Searching crystals that contain cadmium for a crystal with a chosen shear modulus

One of 12 crystals that contain cadmium is wanted with a shear modulus of 22.9 GPa, within 0.6 GPa. Candidates are calculated one at a time with Stillinger-Weber, using LAMMPS. The table below gathers the mean nearest-neighbour distance of each candidate, taken from earlier calculations.

\begin{tabular}{lrr}
\hline
candidate & structure & mean nearest-neighbour distance (Å) \\
\hline
ZnCd3HgTe5 & P1 & 2.74 \\
Cd5HgSe3S3 & P3m1 & 2.56 \\
Cd5HgSeS5 & Cm & 2.53 \\
Zn2CdSe3 & P3m1 & 2.48 \\
Zn4Cd2TeSe2S3 & Cm & 2.44 \\
Zn3CdTe2Se2 & Cmm2 & 2.55 \\
ZnCd2HgS4 & Cm & 2.43 \\
Cd7SeS6 & R3m & 2.53 \\
ZnCd3TeSe2S & Amm2 & 2.56 \\
Cd5HgTe3S3 & P3m1 & 2.60 \\
Cd8Te6SeS & Cm & 2.69 \\
ZnCd3SeS3 & Imm2 & 2.46 \\
\hline
\end{tabular}

Past results for crystals that contain cadmium suggest that a larger mean nearest-neighbour distance mostly comes with a lower shear modulus. The search leans on that tendency when picking candidates.

1. The search starts with Cd5HgTe3S3, which gives 24.1 GPa.
2. That is too high, so the next candidate should have a larger mean nearest-neighbour distance: Cd8Te6SeS, with 2.69 Å. It gives 22.6 GPa.

With that, the target of 22.9 GPa is met within the tolerance, and the search has found its crystal after two runs.